Target: a lattice parameter c of 9.653 Å ± 0.010 Å for Ag2SnPbO4 (P-6m2). Setting varied: pressure. Method: PET-OMAD-S, run in UPET. Runs are possible only at the following settings: 0, 3, 6, 9 and 12 GPa.

The first run, at 9 GPa, gives 9.449 Å. The result so far is too low. As pressure usually shortens the lattice parameters, the search moves to 3 GPa, which yields 9.574 Å.

A straight line through the last two runs reaches the target at about −0.8 GPa. The nearest available setting is 0 GPa, which gives 9.652 Å. That is within the tolerance. The search stops here, after three runs.